## Tuning the longitudinal speed of sound of GaP (zinc blende) by share of P replaced by As

The question is which share of P replaced by As gives GaP (zinc blende) a longitudinal speed of sound of 5.9 km/s, within 0.1 km/s. It was answered by calculations with PBE in VASP. Calculations are available only at the following settings: 0, 25, 50, 75 and 100 %.

Starting from 75 %, the first result is 5.0 km/s.

The result lies below the target. To learn which way to move, a second run was made at 100 %, and it gives 4.8 km/s.

Since the value moved away from the target, the next run was made at 50 %, on the other side. The result is 5.3 km/s.

Still short of the target, though in the right direction. A run further along, at 25 %, yields 5.6 km/s.

The change went the right way but too little. Pushing on to 0 % gives 6.1 km/s.

Neither 0 % nor 25 % gives a result within the tolerance, although these two neighbours enclose the target of 5.9 km/s. A straight line between their results reaches the target near 10 %. The best available setting is 0 %, which gives 6.1 km/s.